Screening crystals that contain indium for a chosen minimum optical phonon frequency

Target: a minimum optical phonon frequency of 84.62 cm⁻¹, with a tolerance of 3.00 cm⁻¹, from a pool of 10 crystals that contain indium. We calculate candidates one by one with PBE in VASP.

We already have the bulk modulus for all candidates from earlier calculations. Here they are.

| candidate | structure | bulk modulus (GPa) |
|---|---|---|
| AlIn3O6 | R3 | 163.3 |
| ScGaIn2O6 | P-6m2 | 158.2 |
| In3SbAsP | Cm | 46.8 |
| In5Sb4As | I-4m2 | 38.5 |
| Al4GaInSb6 | P3m1 | 46.5 |
| AlGaInP3 | Imm2 | 72.2 |
| AlInBi2 | P3m1 | 34.1 |
| InPt3 | Cu3Au type | 197.0 |
| AlInCu2Se4 | P-3m1 | 51.6 |
| GaIn3N4 | Pm | 129.5 |

Earlier results for crystals that contain indium show that those with a higher bulk modulus mostly have a higher minimum optical phonon frequency. We use this to choose the next candidate. The first candidate is InPt3, and its minimum optical phonon frequency comes out as 94.04 cm⁻¹. Too high, which points to a lower bulk modulus. AlIn3O6, at 163.3 GPa, gives 127.56 cm⁻¹. AlIn3O6 broke the pattern and moved away from the target. Bulk modulus is only a guide, and we continue the search. Since that is too high, we choose AlGaInP3, with a lower bulk modulus of 72.2 GPa, and obtain 75.55 cm⁻¹. Below the target, so a higher bulk modulus is next: GaIn3N4 with 129.5 GPa. Result: 85.76 cm⁻¹. So this crystal is the one we were looking for.